Goal: among 12 crystals that contain cadmium, find one with a minimum direct gap of 2.271 eV within 0.100 eV. The minimum direct gap is computed with PBE in GPAW 26.7.0 for one candidate after another. Before these calculations, all structures had been relaxed with PBEsol.

I start from the mean atomic mass, which is available for all candidates:

| candidate | structure | mean atomic mass (u) |
|---|---|---|
| CdPbTe2O6 | Pm | 67 |
| ZnBe2Cd3O6 | P1 | 43 |
| CsCdF3 | cubic perovskite | 60 |
| Cd5SeS4 | Imm2 | 77 |
| Sc3Zn2Ga3CdO12 | Cm | 37 |
| Zn3CdSiSnO8 | R3m | 42 |
| Mg5Cd3S8 | P222 | 45 |
| Zn3CdSe4 | Pm | 78 |
| MgAl4CdO8 | F-43m | 27 |
| Cd6Te3SeS2 | P31m | 100 |
| Cd3HgTe4 | P3m1 | 131 |
| Ba3CdSn4O12 | Pmm2 | 60 |

Earlier results for crystals that contain cadmium show that those with a higher mean atomic mass mostly have a smaller minimum direct gap. This relation guides the choice among the candidates. The first candidate is Ba3CdSn4O12, with a minimum direct gap of 1.213 eV. That is too low, so the next candidate should have a lower mean atomic mass. I chose Sc3Zn2Ga3CdO12, whose mean atomic mass is 37 u. It gives 2.256 eV. That matches the target of 2.271 eV, and the search ends after two runs.